Among 12 crystals of four elements, we look for one with a mean nearest-neighbour distance of 1.50 Å within 0.05 Å. The mean nearest-neighbour distance is calculated for one candidate at a time with r2SCAN in VASP.

The mean atomic mass is available for all candidates and appears in the following table.

```
candidate           mean atomic mass (u)
TaCo3Ru3Mo (P-4m2)                    95
ScTaPb2Se6 (Fm-3m)                   111
YSc2AlN4 (R-3m)                       33
AlSb2AsP2 (P3m1)                      68
BaTaPO2 (P4/mmm)                      76
AlB3PN3 (Cm)                          17
CuAgAuSn (F-43m)                     122
GaIn2B2P5 (R3m)                       48
BaMgC2O6 (R-3m)                       28
NiPdRu2Si8 (P2/m)                     49
Al2In2BP5 (Cm)                        45
Ba2VPN4 (P4mm)                        52
```

Earlier results for crystals of four elements show that those with a higher mean atomic mass mostly have a larger mean nearest-neighbour distance. This guides the choice among the candidates.

1. The search starts with BaTaPO2, which gives 2.34 Å.
2. The value lies above the target. The next choice is BaMgC2O6, with a lower mean atomic mass of 28 u. It gives 1.53 Å.

The result agrees with the target of 1.50 Å within the tolerance. This crystal is the one looked for.